This search looks for the biaxial strain in the (100) plane that brings the in-plane stress of Li3PO4 (Pmn2_1) to −0.99 GPa. A deviation of up to 0.20 GPa is accepted. All runs use PBE in VASP 6.6.1. The set of possible settings was limited to -1.5, -0.75, +0.75 and +1.5 %.

A first calculation at −1.5 % returns −2.00 GPa. The result so far is too low. It is known that more stretching needs more tensile stress. The next run therefore uses +0.75 %. It gives 0.99 GPa. By a linear estimate, the target lies at roughly −0.74 %. The run is made at −0.75 %, the nearest available setting. It returns −1.00 GPa. The tolerance is met, and the search stops after three runs.